Screening crystals that contain cadmium for a target maximum zone-centre phonon frequency without LO shift

Target: a maximum zone-centre phonon frequency without LO shift of 373.5 cm⁻¹, within 5.0 cm⁻¹, among 12 crystals that contain cadmium. Calculations run one candidate at a time, with Stillinger-Weber in LAMMPS 22 Jul 2025.

Earlier calculations give the mean nearest-neighbour distance of every candidate:

```
candidate           mean nearest-neighbour distance (Å)
ZnCd2HgSe4 (P-4m2)                                 2.57
Cd4TeS3 (P-43m)                                    2.58
Zn2CdHgTe4 (P3m1)                                  2.68
Cd3SeS2 (I-4m2)                                    2.55
Cd6TeSe2S3 (P3m1)                                  2.57
ZnCdHg4Se6 (Cm)                                    2.56
CdHg3Te2S2 (Cmm2)                                  2.61
Cd5HgSe6 (P3m1)                                    2.62
ZnCd2Se3 (I-4m2)                                   2.55
Cd4HgS5 (Imm2)                                     2.53
ZnCd2Te3 (Cm)                                      2.71
ZnCdHgTe3 (P3m1)                                   2.71
```

The choice follows earlier results for crystals that contain cadmium: those with a larger mean nearest-neighbour distance mostly have a lower maximum zone-centre phonon frequency without LO shift.

Zn2CdHgTe4 is calculated first and gives 268.5 cm⁻¹. Since the value is too low, Cd3SeS2 is tried next for its smaller mean nearest-neighbour distance of 2.55 Å. It gives 375.6 cm⁻¹. This is the crystal sought, and the search ends.